Using PET-OMat-S in UPET, we look for the biaxial strain in the (001) plane that brings the mean nearest-neighbour distance of MnRu2Si (Heusler) to 2.5581 Å, within 0.0020 Å. The set of allowed settings is limited to -1.5, 0, +1.5 and +3 %.

The first run, at +1.5 %, gives 2.5724 Å. We know that stretching a crystal usually moves its atoms apart. With the current value too high, this points to −1.5 % as the next setting, which gives 2.5443 Å. A straight line through the last two runs reaches the target at about 0.0 %. The nearest available setting is 0 %, which gives 2.5573 Å. This is within the tolerance, so the search ends after three runs.